Adjusting biaxial strain in the (110) plane to reach a target density for Ge (Ia-3)

Question: at which biaxial strain in the (110) plane does the density of Ge (Ia-3) reach 5.450 g/cm³, within 0.020 g/cm³? Answered with r2SCAN calculations in VASP. Runs are limited to -1.5, 0, +1.5 and +3 %.

The first run, at 0 %, gives 5.712 g/cm³. Current value: too high. It is known that stretching a crystal usually lowers its density. This points to +3 % as the next setting, and it gives 5.458 g/cm³. That is near enough to 5.450 g/cm³, so the search ends after two runs.